We wish to determine the biaxial strain in the (001) plane that brings the mean nearest-neighbour distance of WMo3N2 (Cm) to 2.093 Å, to within 0.002 Å. The calculations are made in VASP 6.6.1 with r2SCAN. The available settings are limited to -4.5, -3, -1.5 and 0 %, and the answer must be sought among these.

A first calculation is made at -4.5 %. The result is 2.077 Å. The current value is too low. From physics we expect the following: stretching a crystal usually moves its atoms apart. Following this, we continue with -3 % and obtain 2.092 Å. The result meets the target of 2.093 Å within the tolerance, and no further runs are needed.